For CdO (wurtzite), the share of Cd replaced by Mg that gives a lattice parameter a of 3.38 Å, within 0.01 Å, is sought with AM05 calculations in SIESTA. Runs can be made at 0, 25, 50 and 75 % and at no other settings.

The first run, at 0 %, gives 3.66 Å.

The first run used the extreme setting and gave a value that is too high, so only settings on one side remain. The next is 50 %, which gives 3.44 Å.

A straight line through the last two runs reaches the target at about 64 %. The nearest available setting, 75 %, gives 3.38 Å.

The result lies within tolerance, and the search is complete after three runs.